### Finding the biaxial strain in the (0001) plane that gives GeSb2Te4 (R3m) a target volume per atom

We look for the biaxial strain in the (0001) plane at which GeSb2Te4 (R3m) has a volume per atom of 33.995 Å³, within 0.070 Å³, using rVV10 calculations in the unnamed plane-wave code. Calculations are available only at the following settings: -2, -1, 0, +1 and +2 %.

We start at 0 % and obtain 33.244 Å³. The value so far is too low. Since stretching a crystal usually gives it more volume, the next run moves to +1 %, which gives 33.614 Å³. A straight line through the last two runs reaches the target at about +2.0 %. The nearest available setting is +2 %, which gives 33.975 Å³. Here the result meets the tolerance, and the search ends.

For reference, the runs are repeated below in the sequence in which they were performed.

```
strain (%)	volume per atom (Å³)
0	33.244
1	33.614
2	33.975
```